## Dependence of the lattice parameter a of CdHgTeS (P4/mmm) on pressure

For CdHgTeS (P4/mmm), the pressure is varied until the lattice parameter a is within 0.0030 Å of 4.0231 Å. All runs use r2SCAN in the unnamed plane-wave code. Runs exist for 0, 1.5, 3 and 4.5 GPa only. Other settings are not covered.

The first run, at 4.5 GPa, gives 4.0004 Å. The current value is too low. Since pressure usually shortens the lattice parameters, the next setting is 3 GPa, which gives 4.0217 Å. This is within the tolerance, and the search ends.